Search among crystals that contain strontium for a target maximum zone-centre phonon frequency without LO shift

The aim was to find, among 8 crystals that contain strontium, one whose maximum zone-centre phonon frequency without LO shift is 649 cm⁻¹ to within 20 cm⁻¹. I used HSE06 in the unnamed code and calculated one candidate at a time. Earlier calculations give the mean nearest-neighbour distance of all candidates, as listed below.

```
candidate          mean nearest-neighbour distance (Å)
SrCuAgGe2 (I-4m2)                               2.6963
KSrHf2O6 (P4/mmm)                               2.2341
SrNiGe3 (I4mm)                                  2.5434
SrRhGe3 (I4mm)                                  2.5989
BaSrPb2O6 (Imm2)                                2.2386
SrCuGe3 (I4mm)                                  2.6568
SrGa2Au3 (P6/mmm)                               2.7995
Sr2MnO3 (Immm)                                  2.1355
```

I relied on a trend seen in earlier results for crystals that contain strontium: where the mean nearest-neighbour distance is larger, the maximum zone-centre phonon frequency without LO shift mostly falls. A first run for SrCuAgGe2 gives 215 cm⁻¹. Since the result is too low, the next candidate has a smaller mean nearest-neighbour distance. I chose KSrHf2O6 (2.2341 Å), which gives 777 cm⁻¹. Too high, so I looked for a larger mean nearest-neighbour distance and took BaSrPb2O6 (2.2386 Å). The result is 651 cm⁻¹. I therefore take this crystal as the answer to the search, after three runs in total.